Tuning the density of ReWS4 (Cm) by biaxial strain in the (100) plane

This memo reports a search for the biaxial strain in the (100) plane at which ReWS4 (Cm) has a density of 7.46 g/cm³, to within 0.02 g/cm³. All runs use r2SCAN+D3(BJ) in VASP. Only the following settings can be checked: -1.5, 0, +1.5 and +3 %.

The first run, at 0 %, gives 7.73 g/cm³.

The value so far is too high. Since stretching a crystal usually lowers its density, the next run moves to +3 %, which gives 7.46 g/cm³. This lies within tolerance of the target of 7.46 g/cm³, and the search ends after two runs.